The question here is at which biaxial strain in the (0001) plane the volume per atom of CsTmS2 (R-3m) reaches 29.1 Å³, within 0.1 Å³. Calculations with SevenNet-l3i5 in SevenNet are used to answer it. Calculations are available only at the following settings: -1, 0, +1 and +2 %.

We begin at 0 % and obtain 28.7 Å³.

With the result too low, we can rely on a simple physical fact: stretching a crystal usually gives it more volume. The setting that this suggests next is +1 %, and it gives 29.1 Å³. Since this agrees with 29.1 Å³ within the tolerance, the search is complete after two runs.